Using PET-MAD-S 1.6 in UPET, we search for the biaxial strain in the (0001) plane at which the volume per atom of MgMoN2 (P6_3/mmc) equals 9.785 Å³ within 0.030 Å³. You can only run the calculation at the following settings: -2, -1, 0, +1 and +2 %.

At 0 %, the first calculation gives 9.622 Å³. We move to +2 %, since the value so far is too low and stretching a crystal usually gives it more volume. This run gives 9.935 Å³. Fitting a straight line through the last two runs gives about +1.0 % for the target. The next run is therefore at +1 %, the nearest available setting, and gives 9.776 Å³. This is within the tolerance, so the search ends here.

All runs so far are summarised below, listed in the order in which they were made.

| strain (%) | volume per atom (Å³) |
|---|---|
| 0 | 9.622 |
| 2 | 9.935 |
| 1 | 9.776 |